## A crystal with a specified density from among crystals of space group Pmm2 that contain phosphorus

We sought which of 9 crystals of space group Pmm2 that contain phosphorus has a density of 4.097 g/cm³, within 0.050 g/cm³, calculating the density one candidate at a time with PBE in CP2K. The table below gives the known mean atomic mass for all candidates.

```
candidate    mean atomic mass (u)
AlGaSbP                      62.4
Al2In2As3P                   67.4
AlGaB2P4                     30.3
In4SbAsP2                    89.7
AlSb3As2P2                   75.5
KYPt2P2                      96.7
KNaPbPN                      62.9
BaPbPI                      125.6
Al2In4As3P3                  69.2
```

For crystals of space group Pmm2 that contain phosphorus, earlier results indicate that the density is mostly higher where the mean atomic mass is higher. We use this to guide the choice. The search starts with AlGaB2P4, which yields a density of 3.054 g/cm³. Since the result falls short of the target, we moved to a higher mean atomic mass and calculated AlGaSbP (62.4 u), obtaining 4.094 g/cm³. The search therefore ends with this crystal, which is the one that was sought.